Reaching a target density in ScInN2 (R3m) by varying the pressure

The question: at which pressure does the density of ScInN2 (R3m) reach 5.30 g/cm³, within 0.02 g/cm³? Calculations with r2SCAN+rVV10 in VASP answer it. Runs are available only at 0, 2.5, 5 and 10 GPa.

We begin at 5 GPa. The result is 5.38 g/cm³. At this point the value is too high. A known fact helps here: pressure raises the density. It points the search toward 0 GPa. The value for 0 GPa is 5.21 g/cm³. By a linear estimate, the target lies at about 2.6 GPa. The nearest setting available is 2.5 GPa, which yields 5.29 g/cm³. This falls within the tolerance. No further runs are needed.